A density of 4.60 g/cm³, within 0.01 g/cm³, was sought for CdZnS2 (P6_3mc) by varying the biaxial strain in the (10-10) plane. All runs were performed with LDA in SIESTA. Only the values -2, -1, 0, +1 and +2 % can be sampled in the calculations.

A first run was made at -2 % and gave 4.77 g/cm³.

Because stretching a crystal usually lowers its density, a value that is too high indicates on which side the next setting should lie. Accordingly, -1 % was tried, with a result of 4.73 g/cm³.

According to a straight line through the two latest results, the target lies at about +2.3 %. At +2 %, the nearest possible setting, 4.60 g/cm³ was obtained.

The value agrees with the target of 4.60 g/cm³ within the tolerance, and the search was therefore stopped after three runs.